### Choosing the biaxial strain in the (001) plane for a desired density in TaNbV2N4 (Pmm2)

This section determines the biaxial strain in the (001) plane for which TaNbV2N4 (Pmm2) attains a density of 9.200 g/cm³, to within 0.020 g/cm³, using PBEsol calculations in VASP. The calculations are possible at the settings 0, +1, +2 and +3 % and at no others.

The initial run is made at 0 % and gives 9.344 g/cm³.
So far the value is too high. Since stretching a crystal usually lowers its density, the next setting should lie on the side that corrects this, and +2 % was chosen. It gave 9.079 g/cm³.
A straight line through the last two results reaches the target at about +1.1 %. The nearest available setting is +1 %, which gives 9.211 g/cm³.
This is close enough to the target to end the search, which took three runs in total.